Finding the strain along [110] under uniaxial stress at which FeAu7 (Fm-3m) reaches a target transverse strain

In this exercise, we look for the strain along [110] under uniaxial stress at which FeAu7 (Fm-3m) has a transverse strain of -0.875 %, to within 0.090 %. The calculations use PBEsol in the unnamed code. In this exercise, calculations are limited to -2, -1, +1 and +2 %.

The calculation at -1 % comes out at 0.459 %. So far the value is too high. Since a crystal that is stretched in one direction usually shrinks across it, the next run uses +1 %, which gives -0.445 %.

Fitting a straight line through the last two runs gives about +2.0 % for the target. The next run is therefore at +2 %, the nearest available setting, and gives -0.900 %. This is within the tolerance, so the search ends here.